Sr2Mn2O5 (Pbam): the biaxial strain in the (010) plane is sought at which the strain normal to the plane equals 0.7 % within 0.1 %. Runs use PBEsol in GPAW. Runs are available only at -1.5, -0.75, +0.75 and +1.5 %.

Run 1 at +1.5 % yields -1.4 %. The result so far is too low, and a crystal that is stretched in a plane usually gets thinner across it. This points to +0.75 %, which gives -0.7 %. By a linear estimate the target lies at about -0.75 %. The next run is at the nearest available setting, -0.75 %: 0.7 %. The target is 0.7 %, and this result is within tolerance. The search ends after three runs.